## Finding the pressure that gives GeSn (zinc blende) the wanted density

We seek the pressure at which GeSn (zinc blende) attains a density of 5.90 g/cm³ to within 0.02 g/cm³, determining it through MACE-MPA-0 calculations in MACE. Only the settings 0, 1, 2 and 4 GPa are accessible to the calculations, which restricts the comparison to these points.

At 1 GPa, the initial calculation yields 5.68 g/cm³. The result so far was too low, and since pressure raises the density, the next run used 4 GPa, which gave 5.91 g/cm³. As this result falls within the tolerance around the target of 5.90 g/cm³, the search stopped at this point.